The task is to find the pressure that brings the lattice parameter c of WSnO5 (I4mm) to 8.9494 Å, within 0.0900 Å, with PBEsol calculations in VASP 6.6.1. Calculations are available only at 0, 5, 10, 15 and 20 GPa.

Starting at 0 GPa, the result is 9.3142 Å. The result is too high, and because pressure usually shortens the lattice parameters, the search moves to 10 GPa, where the value is 8.5960 Å. By a linear estimate from the last two runs, the target lies at about 5.1 GPa. The nearest setting, 5 GPa, yields 8.9860 Å. The search thus ends after three runs, the target of 8.9494 Å being met within the tolerance.